Target: a density of 7.80 g/cm³, within 0.30 g/cm³, among 13 crystals of space group I4/mmm. Candidates are calculated sequentially with PBE in VASP 6.6.1.

The table below gives the known mean atomic mass of every candidate.

```
candidate  mean atomic mass (u)
Mg3B2                        19
Pb3Te2Se                    159
Sn2Bi                       149
Be3Te2S                      52
Be2S3                        23
W                           184
Na2Nb2O                      50
CaCo2As2                     62
ZrTi2C3                      37
SiGe5                        65
GeSb2                       105
AgBr3                        87
Li2GeN                       25
```

Among crystals of space group I4/mmm, a higher mean atomic mass has mostly gone with a higher density in earlier results. The search uses this to decide which candidate to try.

For the first candidate, Li2GeN, the result is 1.92 g/cm³. Since the value is too low, GeSb2 is tried next because of its higher mean atomic mass of 105 u. Its result is 6.73 g/cm³. The result lies below the target. We therefore move to a higher mean atomic mass and try Pb3Te2Se (159 u), which gives 7.85 g/cm³. This is the crystal the search was looking for, so it ends here.